### Finding the biaxial strain in the (001) plane that gives TiAlPt2 (P4/mmm) a chosen volume per atom

For TiAlPt2 (P4/mmm), the question is at which biaxial strain in the (001) plane the volume per atom reaches 14.217 Å³, within 0.020 Å³. Calculations with PBEsol in the unnamed code answer it one run at a time. It helps to keep in mind that the calculations cover just -3, -2, -1 and 0 %, and nothing beyond these settings.

At −1 %, the starting point, the result is 14.464 Å³.

It is known that stretching a crystal usually gives it more volume. Because the result obtained so far is too high, the next run uses −2 %, and it yields 14.337 Å³.

If the result changed in a straight line, the target would lie at about −2.9 %. The run at −3 %, the nearest available setting, gives 14.210 Å³.

With this, the target of 14.217 Å³ is met within the tolerance, and no further runs are needed.